Among 13 tantalum-doped crystals, we seek a crystal whose substitution energy equals 0.52 eV to within 0.10 eV. Candidates are calculated one after the other with PET-MAD-S 1.6, using UPET. The distance to the site's neighbours of each candidate is known from earlier calculations and is listed in the following table.

```json
[
  {"candidate": "ZrHf5", "crystal structure": "P-6m2", "defect": "Ta-doped, cell of 24 atoms", "mean distance to neighbours (Å)": 3.15},
  {"candidate": "HfTiCN", "crystal structure": "R3m", "defect": "Ta-doped, cell of 28 atoms", "mean distance to neighbours (Å)": 2.22},
  {"candidate": "ReMoO6", "crystal structure": "P4mm", "defect": "Ta-doped, cell of 32 atoms", "mean distance to neighbours (Å)": 1.97},
  {"candidate": "Hf5NbC6", "crystal structure": "P-3m1", "defect": "Ta-doped, cell of 48 atoms", "mean distance to neighbours (Å)": 2.25},
  {"candidate": "OsO2", "crystal structure": "P4_2/mnm", "defect": "Ta-doped, cell of 24 atoms", "mean distance to neighbours (Å)": 2.00},
  {"candidate": "Mo", "crystal structure": "bcc", "defect": "Ta-doped, cell of 32 atoms", "mean distance to neighbours (Å)": 2.76},
  {"candidate": "YNbSi4", "crystal structure": "Amm2", "defect": "Ta-doped, cell of 30 atoms", "mean distance to neighbours (Å)": 2.72},
  {"candidate": "Sc", "crystal structure": "fcc", "defect": "Ta-doped, cell of 27 atoms", "mean distance to neighbours (Å)": 3.19},
  {"candidate": "TiNbAl5Cu", "crystal structure": "P4/mmm", "defect": "Ta-doped, cell of 32 atoms", "mean distance to neighbours (Å)": 2.81},
  {"candidate": "Ru", "crystal structure": "hcp", "defect": "Ta-doped, cell of 36 atoms", "mean distance to neighbours (Å)": 2.71},
  {"candidate": "ZrC", "crystal structure": "rock salt", "defect": "Ta-doped, cell of 32 atoms", "mean distance to neighbours (Å)": 2.29},
  {"candidate": "K2NbBiO6", "crystal structure": "Fm-3m", "defect": "Ta-doped, cell of 40 atoms", "mean distance to neighbours (Å)": 1.98},
  {"candidate": "HfNb3Al2C2", "crystal structure": "P3m1", "defect": "Ta-doped, cell of 32 atoms", "mean distance to neighbours (Å)": 2.16}
]
```

The selection relies on a trend found earlier for tantalum-doped crystals: a larger distance to the site's neighbours mostly accompanies a higher substitution energy.

Starting with Ta-doped Hf5NbC6, one obtains -0.18 eV. The value lies below the target. Choosing a larger distance to the site's neighbours, the next candidate is Ta-doped ZrC at 2.29 Å, giving 0.36 eV. Since the value is too low, the search moves to a larger distance to the site's neighbours and takes Ta-doped Ru (2.71 Å), which yields -0.81 eV. The result for Ta-doped Ru moved away from the target, contrary to the rule of thumb, so the distance to the site's neighbours alone does not determine the outcome. The search continues. Since the value is too low, the search moves to a larger distance to the site's neighbours and takes Ta-doped ZrHf5 (3.15 Å), which yields 0.51 eV. Since this crystal matches the target of 0.52 eV, the search concludes with it.